For Ti4CN3 (Cmmm), we search for the biaxial strain in the (100) plane that gives a strain normal to the plane of 0.37 %, with a tolerance of 0.07 %. The calculations use SevenNet-l3i5 in SevenNet 0.13.0. The available settings are -1, -0.5, +0.5 and +1 %. Nothing in between can be computed.

We start at +1 % and get −0.70 %.

It helps to remember that a crystal that is stretched in a plane usually gets thinner across it. Our value is too low, so −0.5 % is the next setting on the right side, and it gives 0.37 %. This value is close enough to the target, and we stop after two runs.